## Selecting among crystals of the Cu3Au type that contain gold by minimum optical phonon frequency

Among 15 crystals of the Cu3Au type that contain gold, one with a minimum optical phonon frequency of 72.95 cm⁻¹, within 4.00 cm⁻¹, is sought. Calculations use PBEsol in VASP, one candidate per run.

The candidates and their bulk moduli, from earlier calculations:

```
candidate  bulk modulus (GPa)
NiAu3                     184
AuPt3                     258
InAu3                     142
YAu3                      119
LiAu3                     130
ZnAu3                     159
Au3Pb                     111
Ni3Au                     209
Au3Sn                     128
Au3Pd                     183
AuRh3                     257
GaAu3                     148
VAu3                      162
CdAu3                     147
Ag3Au                     133
```

In earlier results for crystals of the Cu3Au type that contain gold, the bulk modulus and the minimum optical phonon frequency mostly rise together. A candidate with a higher bulk modulus is therefore expected to have a higher minimum optical phonon frequency.

1. Starting with Au3Pb, the calculated minimum optical phonon frequency is 48.01 cm⁻¹.
2. The result is below target. Next is CdAu3, with a higher bulk modulus of 147 GPa, giving 74.76 cm⁻¹.

With this result inside the tolerance, this crystal is the answer. The search ends.